This section describes a search among 11 crystals of space group R3m for a density of 2.873 g/cm³, with a tolerance of 0.200 g/cm³. Calculations are performed with SevenNet-0 in SevenNet, one candidate at a time. Known values of the mean atomic mass for the candidates are collected in the table below.

| candidate | mean atomic mass (u) |
|---|---|
| ZnSnTeSe | 98 |
| Nb2MnCoSb2 | 91 |
| Si5C3 | 22 |
| ZnNiTe2 | 95 |
| CuScO2 | 35 |
| K2Na3CuSb2 | 57 |
| Mg2Zn3SeS4 | 45 |
| SiGeSn2 | 85 |
| Ga3SbP4 | 57 |
| TiTaCN | 64 |
| Si3Ge | 39 |

The choice of candidates is guided by earlier results for crystals of space group R3m, in which a higher mean atomic mass mostly goes with a higher density. The calculation of Ga3SbP4 is carried out first and gives 4.183 g/cm³. A lower mean atomic mass is sought in the next candidate because the last result lies above the target. This leads to Mg2Zn3SeS4, with 45 u, which gives 3.404 g/cm³. This result is above the target, so a crystal with a lower mean atomic mass is taken next: Si3Ge, whose mean atomic mass is 39 u. It gives 3.083 g/cm³. From the last two results, a linear estimate points to a mean atomic mass of roughly 35 u. Among those left, CuScO2 is closest with 35 u. It returns 4.384 g/cm³. The calculation of CuScO2 does not follow the rule of thumb, as the result moved away from the target. Other factors besides the mean atomic mass are thus involved, and the search continues. A lower mean atomic mass is sought in the next candidate because the last result lies above the target. This leads to Si5C3, with 22 u, which gives 2.989 g/cm³. The target is thereby met within the tolerance, and this crystal is taken as the one looked for.